Calculations with PBEsol in VASP serve to find the biaxial strain in the (001) plane at which the in-plane stress of CdSi2SnO6 (C2/c) equals 3.6 GPa within 0.4 GPa. Runs could be performed at -2.4, -1.2, +1.2 and +2.4 % and at no other settings.

A first calculation at +1.2 % gives 1.9 GPa.
Since more stretching needs more tensile stress and the present value is too low, +2.4 % is the natural next setting. It yields 3.6 GPa.
The result meets the target of 3.6 GPa within the tolerance, so the search stops here.